# Searching crystals of two elements for a given minimum direct gap

Among 14 crystals of two elements, I looked for one with a minimum direct gap of 1.8 eV, within 0.2 eV, calculating one at a time with r2SCAN in the unnamed code. All structures had been relaxed beforehand with PBEsol.

Below is the mean atomic mass of each candidate, which was known beforehand.

```
candidate  structure  mean atomic mass (u)
Y2O3            C2/m                    45
ZnS           P6_3mc                    49
TiO2            I4/m                    27
Cr2O3           R-3c                    30
ZrS2        P4_2/nmc                    52
GaN         wurtzite                    42
SiC         wurtzite                    20
MgS        NiAs type                    28
Ag2O           Pn-3m                    77
Bi2Se3          Pnma                   131
Ge3N4           P31c                    39
Al6S7         P2_1/m                    30
In2O3           Ia-3                    56
WO3           P6/mmm                    58
```

Among crystals of two elements, a higher mean atomic mass has mostly gone with a smaller minimum direct gap in earlier results. That steered which candidate I picked next. Y2O3 came first and gave 4.8 eV. That is too high, so the next candidate needed a higher mean atomic mass: Bi2Se3, with 131 u. It gave 1.3 eV. The value was below the target. Going to a lower mean atomic mass meant Ag2O, at 77 u, which gave 0.3 eV. The result for Ag2O moved away from the target, against the rule of thumb, so the mean atomic mass is clearly not all that counts. With the result too low, ZnS came next because of its lower mean atomic mass (49 u). It gave 2.8 eV. Going by a straight line through the last two results, a mean atomic mass of about 60 u should hit the target. That made WO3, with 58 u, the next choice, and it gave 1.7 eV. That puts it within the tolerance, so I stopped the search with this crystal.